# TiPdSi2 (P2_1/m): pressure required for a target lattice parameter b

For TiPdSi2 (P2_1/m), the aim is a lattice parameter b of 3.5012 Å, within 0.0002 Å, by adjusting the pressure. Each run is calculated with PBEsol in VASP 6.6.1. Calculations are available only at 0, 3, 6 and 9 GPa.

At 0 GPa, the first run yields 3.5181 Å. Since pressure usually shortens the lattice parameters and the present value is too high, 3 GPa is the natural next setting. It yields 3.5078 Å.

Drawn through the last two runs, a straight line meets the target at about 4.9 GPa. The next run is at 6 GPa, the nearest setting, and gives 3.5015 Å. The last step went the right way but not far enough, so the next run is at 9 GPa. It gives 3.5007 Å. Between the neighbouring settings 6 GPa and 9 GPa the value passes through the target of 3.5012 Å, but neither result is within the tolerance. Of the two, 6 GPa comes closest, with 3.5015 Å. Interpolating linearly, the target would be reached near 7.1 GPa.

The runs described above are listed below in the order in which they were made.

```
pressure (GPa)   b (Å)
0               3.5181
3               3.5078
6               3.5015
9               3.5007
```